Which of these 10 films that contain titanium has an electron affinity of 3.84 eV, to within 0.10 eV? We work through them one at a time with PBEsol in Quantum ESPRESSO. The atomic positions and cell shapes used here were obtained earlier with PBE. Before starting, it helps to have the band gap of each candidate at hand. These values come from earlier calculations:

```
candidate,crystal structure,film,band gap (eV)
TiO2(100),–,"9 Å, O at the surface",2.41
Zr2Ti2SeO7(100),–,"8 Å, Se at the surface",2.47
TiS2(001),Fd-3m,9.8 Å,0.15
TiGeO4(100),Cmmm,16.2 Å,1.15
ZrHfTi2O8(100),I-4m2,3.4 Å,3.27
Zr2Ti2SO7(100),–,"8 Å, S at the surface",2.72
TiSiO4(010),Cmmm,9.5 Å,0.58
TiSiC2(11-20),R3m,9.6 Å,0.74
ZrTiO4(100),I-4m2,3.9 Å,3.54
Ti2Ge3O10(001),–,"7 Å, Ti at the surface",1.55
```

Earlier results tell us that for films that contain titanium, the electron affinity is mostly smaller when the band gap is larger. That guides the choice here. We begin with TiSiO4(010) and obtain 6.82 eV. Above target, so we go to ZrHfTi2O8(100), whose band gap is larger at 3.27 eV. Result: 3.80 eV. That meets the target of 3.84 eV within the tolerance, and the search stops here.